## Screening crystals that contain silver for a target band gap

The search covers 11 crystals that contain silver, and ends when a candidate with a band gap of 1.350 eV, within 0.060 eV, is found. Each rSCAN calculation is done in Quantum ESPRESSO. The geometries come from an earlier relaxation with PBEsol.

The candidates are listed below with their mean atomic mass, which is already known.

```
candidate   structure  mean atomic mass (u)
FeAg           P4/mmm                  81.9
Cs2AgAuCl6     I4/mmm                  78.3
AgCl        rock salt                  71.7
Ag2BrCl        P4/mmm                  82.8
AgNbO3            R3c                  49.8
NaAgCl2        P4/mmm                  50.4
Ag2ICl           P3m1                  94.5
KAgCl2         P4/mmm                  54.5
Cs2LiAgCl4       P4mm                  65.3
LiAgCl2        P4/mmm                  46.4
AgBr        rock salt                  93.9
```

Earlier results for crystals that contain silver show that those with a higher mean atomic mass mostly have a smaller band gap, which guides the choice of candidate.

The search starts with Cs2AgAuCl6, which gives 0.600 eV. As the result is too low, the search moves to a lower mean atomic mass, choosing Cs2LiAgCl4 (65.3 u). This gives 3.197 eV. On a linear estimate, the target corresponds to a mean atomic mass near 74.5 u. Among the remaining crystals AgCl is closest, at 71.7 u, and its result is 1.392 eV. This is the crystal being sought, so the search ends here.